Target: volume per atom of YN (rock salt) equal to 14.648 Å³, within 0.300 Å³. The share of Y replaced by Ti needed is found from PBE calculations in Quantum ESPRESSO 7.5. Runs are possible only at the following settings: 0, 25, 50, 75 and 100 %.

Run 1, at 100 %: 9.579 Å³.

With the first value too low and the first setting already at the edge of the range, all remaining candidates lie on one side. The run at 75 % followed, giving 10.897 Å³.

The linear estimate is about 4 %. Nearest setting: 0 %. Result: 14.748 Å³.

This meets the target of 14.648 Å³ within the tolerance. No further runs were made.